The task is to find, among 11 crystals that contain cadmium, one whose minimum direct gap is 1.726 eV within 0.100 eV. Calculations use PBE in VASP 6.6.1, one crystal at a time. The table lists the volume per atom of every candidate, taken from earlier calculations.

\begin{tabular}{lr}
\hline
candidate & volume per atom (Å³) \\
\hline
HfCdO3 (C2/m) & 14.146 \\
Zn2CdS3 (Cmc2\_1) & 21.976 \\
Cs2CdAu4S4 (Ibam) & 29.145 \\
ZnCd2TeSe2 (P3m1) & 29.698 \\
Mg3CdO4 (Cm) & 13.316 \\
MgIn4CdS8 (F-43m) & 23.479 \\
Mg2Cd3HgTe6 (Cm) & 35.745 \\
Y2CdS4 (spinel) & 25.703 \\
MgCdF4 (Cmmm) & 13.664 \\
ZnCdC2O6 (R-3) & 10.876 \\
ZnCdTe2 (I-42d) & 32.684 \\
\hline
\end{tabular}

Earlier results for crystals that contain cadmium show that those with a larger volume per atom mostly have a smaller minimum direct gap. This guides the choice here. First: HfCdO3, with a minimum direct gap of 2.724 eV. Too high. Next comes Zn2CdS3, with a larger volume per atom of 21.976 Å³, giving 1.660 eV. This is the crystal the search was for, and no further candidate is checked.